# Tuning the band gap of Cs4SnS4 (P-43m) through the share of S replaced by Te

This search seeks the share of S replaced by Te for which the band gap of Cs4SnS4 (P-43m) equals 1.530 eV within 0.050 eV. All runs are PBEsol calculations in VASP. Only the settings 0, 25, 50, 75 and 100 % are available for calculation.

A first calculation at 25 % gives 1.814 eV. The result is above the target. A second run at 0 % is needed to find the direction. It gives 2.324 eV. A straight line through the last two runs reaches the target at about 39 %. The nearest available setting is 50 %, which gives 1.535 eV. The target is met within the tolerance. The search ends with this run.